The task is to find the strain along the line at right angles to a shortest lattice vector under uniaxial stress that gives In8Te2Se5S (single layer) a minimum direct gap of 1.31 eV, to within 0.02 eV. The minimum direct gap is calculated with PBEsol in GPAW 26.7.0. Calculations can be run only at the settings -3, -1.5, 0, +1.5 and +3 %.

The first run, at 0 %, gives 1.52 eV. This is too high. One run does not show which way to go, so a second run follows at +3 %. It gives 1.31 eV. With this result the target is met within the tolerance. In total the search took two runs.